### The pressure at which ZnSe (wurtzite) reaches a target band gap

This section records a search for the pressure that brings the band gap of ZnSe (wurtzite) to 3.13 eV, with a tolerance of 0.01 eV. All runs use PBE0 in PySCF 2.15.1. Each structure had first been relaxed with PBEsol. Calculations are available only at the following settings: 0, 1, 2, 3 and 4 GPa.

The first setting tried is 3 GPa, and the value there is 3.19 eV. Too high so far. To find out which way to move, a second run is made at 2 GPa, and it yields 3.12 eV.

The result agrees with the target of 3.13 eV within the tolerance, so the search stops here. Between the runs, interpolation puts exactly 3.13 eV at about 2.14 GPa.